Task: among 11 crystals that contain chlorine, find one with a band gap of 6.94 eV, within 0.20 eV. Method: HSE06@PBE. Program: GPAW. One candidate per run. Before these calculations, the structures had been relaxed with PBEsol.

Known mean atomic mass of the candidates:

\begin{tabular}{lrr}
\hline
candidate & structure & mean atomic mass (u) \\
\hline
Ba2MgI2Cl4 & I4/mmm & 77.17 \\
Cs2Pb2I3Cl3 & P-4m2 & 116.73 \\
CsClO3 & R3m & 43.27 \\
Na4H3Cl & Pm-3m & 16.30 \\
Li2ClF & P4/mmm & 17.08 \\
Rb4PdPtCl8 & I4/mmm & 66.21 \\
NaAuCl4 & P2\_1/c & 60.29 \\
NaClO3 & P2\_1/m & 21.29 \\
Ca4Cl5F3 & P-43m & 32.88 \\
Ba2IClF2 & P4mm & 79.17 \\
CsKHCl & P4mm & 52.12 \\
\hline
\end{tabular}

For crystals that contain chlorine, earlier results link mean atomic mass and band gap. A higher mean atomic mass mostly comes with a smaller band gap. The choice below follows this.

1. Ba2MgI2Cl4 is calculated first. The band gap is 4.66 eV.
2. The last result is too low, so the search moves to a lower mean atomic mass. CsClO3 (43.27 u) gives 6.87 eV.

The result is within the tolerance. This crystal is the answer. The search took two runs.